For Si3Ge3N8 (R3), we want the biaxial strain in the (0001) plane at which its minimum direct gap equals 3.24 eV within 0.02 eV. Runs with PBE in GPAW 26.7.0 settle this. The settings available for the runs were -3.6, -2.4, -1.2 and 0 %, and no others.

Starting with 0 %, we get 2.94 eV. Because the starting setting was already at the edge of the range, a result that is too low leaves the search with only one direction to move in. Trying -2.4 % next gives 3.23 eV. With this result inside the tolerance, we can stop the search.